The question was which of 8 crystals of two elements had a longitudinal speed of sound of 10.830 km/s, within 0.200 km/s. We calculated the longitudinal speed of sound one candidate at a time, with vdW-DF3-opt2 in Quantum ESPRESSO.

We started from earlier results. The table gives the mean nearest-neighbour distance for each candidate.

\begin{tabular}{lr}
\hline
candidate & mean nearest-neighbour distance (Å) \\
\hline
Zr3C2 (P-3m1) & 2.2793 \\
ZrN (rock salt) & 2.2878 \\
CuO (rock salt) & 2.1027 \\
ZnO (rock salt) & 2.1463 \\
MgB2 (P6/mmm) & 2.0106 \\
CdSe (zinc blende) & 2.6611 \\
HgSe (zinc blende) & 2.6883 \\
Si5Sn (I-4m2) & 2.4154 \\
\hline
\end{tabular}

The choice followed earlier results for crystals of two elements. In these, the longitudinal speed of sound was mostly lower where the mean nearest-neighbour distance was larger.

We started with Si5Sn. It gave 6.742 km/s. The result was below the target. We chose MgB2, whose mean nearest-neighbour distance was smaller at 2.0106 Å. It gave 10.850 km/s. That result lay within the tolerance. This was the crystal looked for, found after two runs.